I tried to identify which of 9 crystals of four elements has a bulk modulus matching 121.69 GPa within 5.00 GPa. For this I ran PBE calculations in Quantum ESPRESSO 7.5, one candidate at a time. The table below lists the mean nearest-neighbour distance of each candidate, taken from earlier calculations.

| candidate | structure | mean nearest-neighbour distance (Å) |
|---|---|---|
| Ba2TaAlO6 | P4/mmm | 2.151 |
| La2AlGaO6 | R-3 | 2.038 |
| KPb2PCl2 | P-6m2 | 3.047 |
| RbKCd2F6 | Fm-3m | 2.427 |
| CaZnCdS3 | P3m1 | 2.486 |
| Hg3TeSeS | P3m1 | 2.682 |
| Sc2AlGaN4 | Cm | 2.122 |
| AlGaIn2O4 | P-3m1 | 2.061 |
| Y2GaInN4 | P-42m | 2.111 |

For crystals of four elements, earlier results suggest that the bulk modulus is mostly lower when the mean nearest-neighbour distance is larger. I used this rule to pick candidates.

The search started with CaZnCdS3, whose bulk modulus turned out to be 49.26 GPa. Because the result was too low, I looked for a smaller mean nearest-neighbour distance and chose Y2GaInN4 at 2.111 Å. I got 120.89 GPa. This crystal matches the target of 121.69 GPa within the tolerance, which ended my search.